**Locating the target band gap in a screen of crystals that contain gallium**

This report tracks a search among 11 crystals that contain gallium for a band gap of 0.956 eV within 0.080 eV, using revPBE+D3(BJ) in CP2K 2026.2, one candidate per run. The crystal structures were relaxed beforehand with PBEsol. The mean atomic mass of each candidate is already known:

| candidate | mean atomic mass (u) |
|---|---|
| GaAlN2 (Pm) | 31.18 |
| LiGaTeS (R3m) | 59.08 |
| GaN (wurtzite) | 41.87 |
| Al4GaBiAs4 (R3m) | 68.63 |
| GaAgO2 (P6_3/mmc) | 52.40 |
| NaAlGa (P4/nmm) | 39.90 |
| Al4GaSbAs4 (R3m) | 59.91 |
| Ga5AsP4 (R3m) | 54.74 |
| Al2Ga2In2SbAs5 (C2) | 76.62 |
| AlGa2In2As5 (R3m) | 77.07 |
| AlGaInSb3 (Imm2) | 96.13 |

Among crystals that contain gallium, a higher mean atomic mass has mostly gone with a smaller band gap in earlier results, and the choice follows this.

The first candidate is Al4GaSbAs4, with a band gap of 0.590 eV.

Too low. We move to a lower mean atomic mass and take GaAgO2 (52.40 u), which gives 0.750 eV.

A straight line through the last two results meets the target at a mean atomic mass of about 42.73 u, so we calculate GaN, the nearest remaining at 41.87 u, and get 1.991 eV.

The search has ended without a match. The results so far and the search rule put the wanted mean atomic mass between 41.87 u and 52.40 u, but no untried candidate falls in that range. The closest result came from GaAgO2, with 0.750 eV.